We wish to determine the strain along [010] under uniaxial stress for which Ge4TeSe2S (Pm) has a minimum direct gap of 1.129 eV, allowing a tolerance of 0.007 eV. Each trial is a calculation with GLLB-SC, carried out in GPAW 26.7.0. Before these calculations, the structures were relaxed with a different method, rev-vdW-DF2. The search is restricted to the settings at which runs can be performed, namely 0, +1.5, +3 and +4.5 %.

A first calculation at +1.5 % gives a value of 1.097 eV. The value falls short of the target, but one run does not tell us which way to proceed. We therefore try +4.5 %, which gives 0.987 eV. A linear estimate from the last two results places the target near +0.6 %. We therefore run at 0 %, the nearest setting available, and obtain 1.131 eV. This value is close enough to 1.129 eV, and the search is complete after three runs.